### Setting the volume per atom of SiC (zinc blende) by biaxial strain in the (111) plane

For SiC (zinc blende), which biaxial strain in the (111) plane gives a volume per atom of 10.153 Å³ within 0.040 Å³? Calculations with rSCAN in GPAW 26.7.0 answer this. Results can be obtained only for -2, -1, 0, +1 and +2 %.

At 0 %, the first calculation gives 10.330 Å³. Current result: too high. From physics, stretching a crystal usually gives it more volume. So the search moves to −1 %. Result: 10.145 Å³. That meets the target of 10.153 Å³ within the tolerance. No further runs are needed. For reference, interpolation puts exactly 10.153 Å³ at about −0.96 %.